# Pressure needed to reach a target lattice parameter a in Al (fcc)

The task is to find the pressure at which Al (fcc) has a lattice parameter a of 3.952 Å, to within 0.009 Å. The calculations use PBEsol in Quantum ESPRESSO. Calculations are available only at the following settings: 0, 4, 8 and 16 GPa.

The first run, at 0 GPa, gives 4.013 Å.
The value so far is too high. Since pressure usually shortens the lattice parameters, the next setting to try is 4 GPa, which gives 3.955 Å.
The value is within the tolerance, which completes the search after two runs.